Calculations with PBEsol in VASP are used to find the strain along [001] under uniaxial stress at which InSb (Cmcm) has a density of 7.30 g/cm³, to within 0.01 g/cm³. The choice is limited to -0.8, 0, +0.8 and +1.6 %, because runs were possible only at these settings.

We start at 0 %, which gives 7.27 g/cm³.
Up to this point the value was too low. It is known that stretching a crystal usually lowers its density, so the search moved to -0.8 % and obtained 7.30 g/cm³.
The difference from the target is within the tolerance, and the search was complete after two runs.